Choosing from crystals of space group P3m1 that contain sulfur by maximum zone-centre phonon frequency without LO shift

To find which of 11 crystals of space group P3m1 that contain sulfur comes within 5.0 cm⁻¹ of a maximum zone-centre phonon frequency without LO shift of 391.5 cm⁻¹, I ran PET-MAD-S 1.6+D3(BJ) in UPET for one candidate at a time.

Below is the volume per atom of each candidate, taken from earlier calculations.

```
candidate	volume per atom (Å³)
Sn4Se3S5	24.1
Zr4SeS7	23.1
HfGeSeS3	21.8
HfSn3SeS7	23.3
Hf2Se3S	24.3
WMoTeS3	19.5
Ga8Se7S	24.0
Al4Se3S	24.1
Ga4TeSeS2	24.2
Ga3In5Se6S2	26.7
TiSn4Se2S8	22.8
```

Earlier results for crystals of space group P3m1 that contain sulfur show that those with a larger volume per atom mostly have a lower maximum zone-centre phonon frequency without LO shift. I used this to choose the candidates.

The search begins with Hf2Se3S, whose maximum zone-centre phonon frequency without LO shift is 301.4 cm⁻¹.

Below the target. WMoTeS3 has a smaller volume per atom, 19.5 Å³, and gives 432.6 cm⁻¹.

A linear estimate through the last two results puts the volume per atom at about 21.0 Å³. The nearest remaining crystal, HfGeSeS3 at 21.8 Å³, gives 388.9 cm⁻¹.

This crystal is the one being sought, so the search ends after three runs.